Which biaxial strain in the (100) plane gives TiNbN2 (P4/mmm) the wanted Fermi velocity

Using VASP with MS2, we vary the biaxial strain in the (100) plane for TiNbN2 (P4/mmm) until its Fermi velocity comes to 7.879 ×10⁵ m/s, within 0.020 ×10⁵ m/s. Before these calculations, all structures were relaxed with a different method, PBEsol. Runs are possible only at -2, -1, 0, +1 and +2 %, so the answer is limited to these settings.

We start at 0 % and obtain 8.156 ×10⁵ m/s.

The first value is too high, and one point gives no direction. The run at +1 % returns 8.066 ×10⁵ m/s.

A straight line through the last two runs reaches the target at about +3.1 %. The nearest available setting is +2 %, which gives 7.881 ×10⁵ m/s.

With this, the target is met and the search is complete.